The search looks among 13 crystals that contain indium for one with a Young's modulus of 76.1 GPa, to within 4.0 GPa. Candidates are calculated one after the other with PET-MAD-S 1.6 in UPET 0.3.1. Earlier calculations provide the mean nearest-neighbour distance for all candidates, shown in the table.

```
candidate	structure	mean nearest-neighbour distance (Å)
Ga2InAsP2	P3m1	2.4266
AlIn2As3	I-4m2	2.5552
NaInS2	I-42d	2.5445
AlInAs2	P-4m2	2.5144
Y3Al2InN6	Cm	2.0509
InB2N3	Cmc2_1	1.6833
InSb	zinc blende	2.8322
AlInP2	R3m	2.4124
GaIn5Sb3As3	Cm	2.6551
In4SbAs2P	P3m1	2.6337
AlIn5As2P4	Cm	2.5088
CaZrIn10Rh2	Pmmm	2.8553
In3Sb2P	I-4m2	2.7111
```

Earlier results for crystals that contain indium show that those with a larger mean nearest-neighbour distance mostly have a lower Young's modulus. This guides the choice of the next candidate.

Starting with In4SbAs2P, the Young's modulus comes out at 65.0 GPa. Since the value is too low, the search turns to a smaller mean nearest-neighbour distance, choosing NaInS2 (2.5445 Å). It gives 25.3 GPa. The result for NaInS2 moved away from the target, against the rule of thumb, so the mean nearest-neighbour distance is not all that counts. The search continues. To bring the value up, a crystal with a smaller mean nearest-neighbour distance is chosen: AlInP2, at 2.4124 Å. It gives 93.1 GPa. A linear estimate places the target at a mean nearest-neighbour distance of about 2.4455 Å. The nearest candidate still available is Ga2InAsP2, with 2.4266 Å, and its result is 97.2 GPa. Contrary to the rule of thumb, Ga2InAsP2 took the value further from the target. The mean nearest-neighbour distance is evidently not the only factor, and the search goes on. Since the value is too high, the search turns to a larger mean nearest-neighbour distance, choosing AlIn5As2P4 (2.5088 Å). It gives 78.0 GPa. This is the crystal the search was looking for, found after five runs.